At what strain along [001] under uniaxial stress does PbTiO3 (P4mm) reach a volume per atom of 12.58 Å³, within 0.01 Å³? I addressed this with a series of PBEsol calculations in VASP. Calculations can be carried out only at the following settings: -1, -0.5, 0, +0.5 and +1 %.

I began at +1 % and obtained 12.67 Å³. Given that stretching a crystal usually gives it more volume, and that the value so far was too high, the appropriate next setting was 0 %. At this setting I found 12.59 Å³. The result agrees with the target within the tolerance, and the search was complete after two runs.